### Finding the strain along [010] under uniaxial stress at which NbWO4 (Cmmm) reaches a target volume per atom

Question: what strain along [010] under uniaxial stress gives NbWO4 (Cmmm) a volume per atom of 11.420 Å³, within 0.010 Å³? The runs below use PBEsol as implemented in VASP. The settings I can compute are limited to -0.8, 0, +0.8 and +1.6 %.

Run one, at 0 %: 11.330 Å³. So far the result is too low. Because stretching a crystal usually gives it more volume, the next run used +1.6 %. It gives 11.447 Å³. The target lies between the results at 0 % and +1.6 %, so I run +0.8 %, between them. It gives 11.387 Å³. I found no setting that works. The target of 11.420 Å³ lies between the results for +0.8 % and +1.6 %, which are neighbours in the list, yet both miss the tolerance. Closest: +1.6 %, with 11.447 Å³. Linear interpolation puts the target near +1.24 %.